Target: an elastic constant C44 of 39.1 GPa, tolerance 0.7 GPa, among 14 crystals of space group P-4m2 that contain phosphorus. The calculations use PET-OMAD-S in UPET and treat one candidate at a time. The mean nearest-neighbour distance of each candidate is known from earlier calculations and appears below.

| candidate | mean nearest-neighbour distance (Å) |
|---|---|
| Ga2AsP | 2.39 |
| Ga2SbP | 2.46 |
| GaIn3As2P2 | 2.52 |
| Al4SbP2N | 2.25 |
| Al2AsP | 2.40 |
| AlGa3P4 | 2.36 |
| In6SbAs2P3 | 2.60 |
| AlIn5P6 | 2.50 |
| GaIn3P4 | 2.48 |
| AlIn3P4 | 2.48 |
| GaAlP2 | 2.36 |
| Ga4AsP3 | 2.37 |
| Al3InP4 | 2.39 |
| AlGa2InP4 | 2.39 |

For crystals of space group P-4m2 that contain phosphorus, earlier results link a larger mean nearest-neighbour distance to a lower elastic constant C44 in most cases. The search uses this to pick candidates. For In6SbAs2P3, the first candidate, the calculation gives 33.9 GPa. The value is too low. Next comes GaIn3As2P2, with a smaller mean nearest-neighbour distance of 2.52 Å, and it gives 39.2 GPa. The result matches the target of 39.1 GPa within the tolerance. This is the crystal the search looks for.